## Finding a crystal with a given elastic constant C44 among crystals with the zinc-blende structure

The task is to find, among 12 crystals with the zinc-blende structure, one with an elastic constant C44 of 52.61 GPa to within 3.00 GPa. I run RPBE in SIESTA for one candidate after another. From earlier calculations I already have the mean nearest-neighbour distance for every candidate:

```
candidate  mean nearest-neighbour distance (Å)
ZnSe                                      2.52
TiC                                       2.06
CdTe                                      2.93
SnC                                       2.23
ZnTe                                      2.71
SiC                                       1.91
MgTe                                      2.86
CdS                                       2.61
GaAs                                      2.54
MgSe                                      2.64
HgTe                                      2.88
SiGe                                      2.46
```

For crystals with the zinc-blende structure, earlier results link a larger mean nearest-neighbour distance to a lower value of elastic constant C44 in most cases. I pick candidates with this in mind.

The search begins with CdTe. Its elastic constant C44 is 15.41 GPa. Below the target. A crystal with a smaller mean nearest-neighbour distance comes next, ZnTe with 2.71 Å, giving 29.76 GPa. Drawing a straight line through the last two points, I expect the target near a mean nearest-neighbour distance of 2.36 Å. I take SiGe, at 2.46 Å the nearest one left, and get 69.68 GPa. The straight line through the last two results crosses the target at a mean nearest-neighbour distance near 2.57 Å. The nearest candidate still open is GaAs, with 2.54 Å, and its result is 50.99 GPa. The result lies within the tolerance, so this crystal is the one sought.